**A search over crystals that contain antimony for a given volume per atom**

The task is to pick out, from 10 crystals that contain antimony, a crystal whose volume per atom is 24.111 Å³ within 0.600 Å³. Each candidate is calculated in turn with LDA, using CP2K. The mean atomic mass of each candidate is already known and is listed below.

```
candidate          mean atomic mass (u)
AlGaSbAs (R3m)                       73
InSb (I-4m2)                        118
B3SbAs2 (I-4m2)                      51
Ni3Cu3Sb2 (Pmm2)                     76
Al3Sb2N (P3m1)                       56
Al4SbAs3 (R3m)                       57
Ge2Sb4Te7Se (Cm)                    115
SbAs2Te2S (P-3m1)                    93
AlGaSbAs (P3m1)                      73
GaIn4BSb6 (Cm)                      106
```

In earlier results for crystals that contain antimony, the ones with a higher mean atomic mass were mostly also the ones with a larger volume per atom, and that guided the order of the search. The first candidate was B3SbAs2, with a volume per atom of 14.594 Å³. Too low, so the search moved to a higher mean atomic mass. The next candidate, SbAs2Te2S with 93 u, gave 23.956 Å³. With 23.956 Å³, SbAs2Te2S meets the target of 24.111 Å³. In all, this took two runs.